**Finding the share of Ga replaced by Al that gives Ga5InN6 (Pm) a chosen lattice parameter c**

We want the share of Ga replaced by Al at which Ga5InN6 (Pm) has a lattice parameter c of 7.8179 Å. A deviation of up to 0.0100 Å is acceptable. The calculations use PBE in VASP. Only the settings 0, 40, 60, 80 and 100 % are open to us.

We begin at 80 %. The result is 7.8592 Å.

The value lies above the target. One point does not fix the direction. So we try 100 % next, which gives 7.8218 Å. That result is close enough to the target of 7.8179 Å. The search stops here.